The question is at which biaxial strain in the (001) plane the volume per atom of SrTe (rock salt) reaches 36.16 Å³, within 0.08 Å³. I answered it with PBEsol calculations in SIESTA. Runs are possible only at -0.8, 0, +0.8 and +1.6 %.

The first run, at +0.8 %, gives 36.62 Å³.

The value so far is too high. Since stretching a crystal usually gives it more volume, the next run was 0 %, which gave 36.12 Å³.

So the setting is 0 %: it gives 36.12 Å³, close enough to 36.16 Å³.

An interpolation between the runs places exactly 36.16 Å³ at about +0.064 %.